Target for ReMoS6 (P4/m): a change in volume per atom of -5.1 %, within 0.2 %. I vary the pressure and calculate each setting with PBEsol in the unnamed plane-wave code. The settings available to me are 2, 4, 6 and 8 GPa, and no others.

I start at 8 GPa, which gives -5.5 %. My first run was at one end of the range of settings, and its value came out too low. That leaves only settings on one side, so I ran 6 GPa next. It gives -4.3 %. Neither 6 GPa nor 8 GPa gets within the tolerance of the target, although -5.1 % lies between their results and no setting lies between them. I record 8 GPa as closest, at -5.5 %. By linear interpolation, -5.1 % would be reached at about 7.3 GPa.